**Finding the pressure that gives K2Te (antifluorite) the wanted density**

The target is a density of 2.98 g/cm³ for K2Te (antifluorite), within 0.03 g/cm³. I varied the pressure and calculated each setting with r2SCAN in VASP. I can only run it at 0, 1, 2, 3 and 4 GPa.

I started at 0 GPa. That gives 2.49 g/cm³. Right now the value is too low. Since pressure raises the density, I moved to 2 GPa. The value there is 2.78 g/cm³. A straight line through the last two runs reaches the target at about 3.4 GPa. The nearest available setting is 3 GPa, which gives 2.90 g/cm³. A linear estimate through the last two runs points to about 3.7 GPa. 4 GPa is the nearest setting available, and it gives 3.00 g/cm³. That result meets the target within the tolerance. No further runs are needed.